# Finding the share of Ag replaced by K that gives AgBr (rock salt) a chosen transverse speed of sound

This search looks for the share of Ag replaced by K that gives AgBr (rock salt) a transverse speed of sound of 1.719 km/s, to within 0.020 km/s. Each run is a PBEsol calculation in VASP 6.6.1. Runs can be made at 0, 25, 50, 75 and 100 % only.

The first run, at 75 %, gives 1.584 km/s.

This falls short of the target. A second run is needed to find the direction. At 25 %, the value is 1.382 km/s.

The direction was wrong. A run at 100 % follows on the other side. The result is 1.705 km/s.

The value is within the tolerance of the target, so the search stopped.